I looked for the biaxial strain in the (110) plane at which the volume per atom of ScAlN2 (P4/mmm) hits 10.20 Å³ (tolerance 0.03 Å³), using PET-OMat-S in UPET. Runs are only available at -2, -1, 0, +1 and +2 %.

I started at +2 % and got 10.49 Å³.

Since stretching a crystal usually gives it more volume and the value so far is too high, 0 % is the next setting to try. It gives 10.21 Å³. That meets the target of 10.20 Å³ within the tolerance, so no further runs are needed.